## Following the volume per atom of BN (P6_3/mmc) as the strain along [1-100] under uniaxial stress changes, up to the target value

We want the strain along [1-100] under uniaxial stress at which BN (P6_3/mmc) has a volume per atom of 8.50 Å³, give or take 0.01 Å³. To find it we run vdW-DF-C09 calculations with SIESTA. What we have to work with is a fixed set of settings, namely -3, -2, -1 and 0 %.

Our opening run at 0 % yields 8.57 Å³. What we have so far is too high. Physics helps here: stretching a crystal usually gives it more volume. Following that, the next setting is −1 %, and it gives 8.51 Å³. That result is within the tolerance, and the search ends.